**Among crystals that contain tantalum, one with the right density of states near the Fermi level**

The search covers 12 crystals that contain tantalum, looking for one with a density of states near the Fermi level of 0.617 states/eV per atom, within 0.020 states/eV per atom. Each candidate is calculated separately with PBE in the unnamed code. Earlier calculations supply one number per candidate, the mean nearest-neighbour distance:

| candidate | structure | mean nearest-neighbour distance (Å) |
|---|---|---|
| TaNbN2 | P3m1 | 1.982 |
| HfTaNb2C3 | R3m | 2.221 |
| TaNb4N5 | I4/mmm | 2.186 |
| HfTa2C3 | Immm | 2.251 |
| ScTaP2Cl2 | R-3m | 2.558 |
| Hf2Ta3CrSb2 | Pm | 2.714 |
| TaNb2C3 | P-6m2 | 2.273 |
| TaTeO | Cmmm | 2.318 |
| LiYTa | P6_3/mmc | 2.730 |
| Ta2Nb4C3 | C2/m | 2.194 |
| TaWSe8 | P422 | 2.641 |
| TaWO4 | Cmmm | 2.009 |

A pattern from earlier results for crystals that contain tantalum helps here: those whose mean nearest-neighbour distance is larger mostly have a density of states near the Fermi level that is higher.

First up is Ta2Nb4C3, which gives 0.335 states/eV per atom. The value is below the target, so the next choice is TaTeO, with a larger mean nearest-neighbour distance of 2.318 Å, and it gives 0.618 states/eV per atom. This is the crystal the search was looking for, found after two runs.